At which pressure does the Fermi velocity of MnS (wurtzite) come to 2.34 ×10⁵ m/s, to within 0.04 ×10⁵ m/s? Calculations with WC in GPAW 26.7.0 are used to answer this. Relaxation of the crystal structures had been carried out beforehand with PBEsol. Calculations are available only at the following settings: 0, 1.5, 3, 4.5 and 6 GPa.

A first calculation at 0 GPa returns 1.87 ×10⁵ m/s. At the extreme setting used first, the value was too low. This leaves only the settings on one side to be tried. The run at 3 GPa gives 2.32 ×10⁵ m/s. This lies within the tolerance around the target of 2.34 ×10⁵ m/s, and the search ends after two runs.